Which share of Te replaced by Se brings the volume per atom of Ge2BiSbTe5 (Cm) to 27.59 Å³, within 0.20 Å³, can be answered with PBEsol calculations in the unnamed code, and that is what was done here. The choice is restricted to 0, 20, 60, 80 and 100 %, since those are the only settings at which runs can be made.

At 20 %, the first result is 29.87 Å³.

The value is above the target. With only one run there is no way to know which direction helps, so a second calculation at 0 % follows and yields 30.70 Å³.

Drawing a straight line through the two most recent points puts the target near 75 %, so the next run is at 80 %, the closest setting available, and it yields 26.99 Å³.

A straight line through the last two runs reaches the target at about 67 %. The nearest available setting is 60 %, which gives 27.66 Å³.

That falls within the tolerance, so no further runs are needed.

The table below lists every run from the steps above, in the order they were carried out.

```
share replaced (%)  volume per atom (Å³)
20                                 29.87
0                                  30.70
80                                 26.99
60                                 27.66
```